**A search over biaxial strain in the (001) plane for the wanted in-plane stress of HfTi2N3 (C2/m)**

Take HfTi2N3 (C2/m). We change its biaxial strain in the (001) plane until the in-plane stress is -17.8 GPa, within 2.0 GPa. The calculations are PBE, done in CP2K. The catch is that runs exist for -3, -1.5, +1.5 and +3 % and for nothing in between.

The first run is at +1.5 %. It gives 7.4 GPa.

Right now we are too high. From physics, more stretching needs more tensile stress. So the next run should use -1.5 %. That run gives -8.3 GPa.

From a straight line through the last two runs, the target sits at roughly -3.3 %. Running at -3 %, the closest option, gives -17.6 GPa.

This is close enough. The run at -3 % gives -17.6 GPa. The search needed three runs.